Finding the right strain along [100] under uniaxial stress for a chosen density in SnGeSiC (Pmn2_1)

For SnGeSiC (Pmn2_1), the aim is a density of 5.64 g/cm³, within 0.01 g/cm³. The question is what strain along [100] under uniaxial stress gets there, and SevenNet-l3i5 calculations in SevenNet answer it. Here the choice is restricted: a run can be set up at -3, -1.5, 0, +1.5 and +3 %, but nowhere else.

The first run, at 0 %, gives 5.55 g/cm³. The result so far is too low, and physics points the way: stretching a crystal usually lowers its density. Moving accordingly to -1.5 % gives 5.59 g/cm³. By a linear estimate from the last two runs, the target lies near -3.4 %. The run at -3 %, the nearest setting available, gives 5.64 g/cm³. That meets the target within the tolerance, so no further runs are needed.